This example asks at which biaxial strain in the (001) plane the in-plane stress of Mg2Zn3CdO6 (Pmmm) equals 4.0 GPa, to within 0.5 GPa. We answer it by calculations in VASP 6.6.1 with r2SCAN. Calculations are available only at the following settings: -1.6, -0.8, +0.8 and +1.6 %.

At -0.8 %, the first calculation gives -2.7 GPa. The value so far is too low. Since more stretching needs more tensile stress, the next setting should lie on the side this indicates, so we try +0.8 %. It gives 2.6 GPa. The change was in the right direction but not large enough. So we move further, to +1.6 %, which gives 5.2 GPa. Neither +0.8 % nor +1.6 % reaches 4.0 GPa within the tolerance, although the target lies between their results and no setting lies between them. We therefore report +1.6 %, with 5.2 GPa, as the closest. Linear interpolation suggests the target would be met at about +1.23 %.